This search looks for the pressure that brings the volume per atom of Sc3GaO6 (R3) to 10.2 Å³ (tolerance 0.1 Å³). Calculations use LDA in Quantum ESPRESSO. The available settings are limited to 0, 4, 8 and 12 GPa, and the answer must be sought among these.

Run 1 at 0 GPa gives 10.8 Å³.

The value so far is too high. Since pressure lowers the volume per atom, the next run uses 8 GPa, which gives 10.4 Å³.

Drawing a straight line through the last two points puts the target near 12.0 GPa. So next is 12 GPa: 10.2 Å³.

Close enough to 10.2 Å³, so we're done.